Suppose we want the volume per atom of InSe (P6_3/mmc) to be 30.07 Å³, give or take 0.01 Å³. What strain along [11-20] under uniaxial stress is needed? Calculations with r2SCAN+D4, using the unnamed code, will tell us. You cannot pick any setting you like, though. A run can be carried out at -1, -0.5, 0, +0.5 and +1 % only.

We begin at 0 %, which gives 29.95 Å³. So far the value is too low. Since stretching a crystal usually gives it more volume, the next setting to try is +1 %, which gives 30.08 Å³. This is near enough to 30.07 Å³, so we stop after two runs.